## SiC (wurtzite): finding the biaxial strain in the (11-20) plane that gives the wanted density

I wanted the biaxial strain in the (11-20) plane at which SiC (wurtzite) has a density of 3.30 g/cm³, to within 0.01 g/cm³. To find it, I ran PBEsol in VASP. I have -1.6, -0.8, 0, +0.8 and +1.6 % to choose from when setting up runs, and nothing in between.

The first run, at 0 %, gives 3.21 g/cm³.

The result so far is too low. Since stretching a crystal usually lowers its density, I moved to -1.6 %, which gives 3.30 g/cm³. The target of 3.30 g/cm³ is met within the tolerance, and the search stops.